Setting the pressure to hit a target change in volume per atom for TiH2 (I4/mmm)

The question was which pressure brings the change in volume per atom of TiH2 (I4/mmm) to -5.2 %, give or take 0.2 %. I answered it with PBEsol runs in Quantum ESPRESSO. The calculations can only be done at 3, 6, 9 and 12 GPa, so those are the values to pick from.

First I tried 3 GPa. The result was -1.9 %. The value from the first run was too high, and that run already used an extreme setting. So the search can only go one way. 9 GPa comes next and gives -5.3 %. This lies within the tolerance of the target. The search took two runs. Interpolating between runs, exactly -5.2 % would be reached at about 8.82 GPa.